**Selecting from crystals that contain thallium by target volume per atom**

Target: a volume per atom of 37.6 Å³, within 0.7 Å³, among 11 crystals that contain thallium. Each candidate is calculated in turn using PBEsol in Quantum ESPRESSO.

Known values of mean atomic mass for all candidates are as follows.

<table>
<tr><th>candidate</th><th>structure</th><th>mean atomic mass (u)</th></tr>
<tr><td>Sr2Zn4InTl</td><td>R-3m</td><td>94</td></tr>
<tr><td>Tl4PbI6</td><td>Pbam</td><td>162</td></tr>
<tr><td>AlTlAsP</td><td>R3m</td><td>84</td></tr>
<tr><td>Tl2CO</td><td>P3m1</td><td>109</td></tr>
<tr><td>AlTlPt4P3I3</td><td>P3m1</td><td>124</td></tr>
<tr><td>ScTlSeS</td><td>R3m</td><td>90</td></tr>
<tr><td>GaTlSb2</td><td>P4/mmm</td><td>129</td></tr>
<tr><td>TlSbO3</td><td>R-3</td><td>75</td></tr>
<tr><td>CsNb2TlO7</td><td>P4/mmm</td><td>58</td></tr>
<tr><td>TlBiCl4</td><td>Cmmm</td><td>93</td></tr>
<tr><td>Tl3BiCl6</td><td>Fm-3m</td><td>103</td></tr>
</table>

In crystals that contain thallium, as earlier results show, a larger volume per atom mostly accompanies a higher mean atomic mass. The search uses this as a guide. First comes AlTlAsP. Its volume per atom is 24.9 Å³. The last result is too low, so a crystal with a higher mean atomic mass comes next: GaTlSb2, at 129 u. It gives 25.8 Å³. Too low, so the search moves to a higher mean atomic mass and takes Tl4PbI6, with 162 u. The result is 37.7 Å³. That matches the target of 37.6 Å³ within the tolerance, so this is the crystal looked for, found after three runs.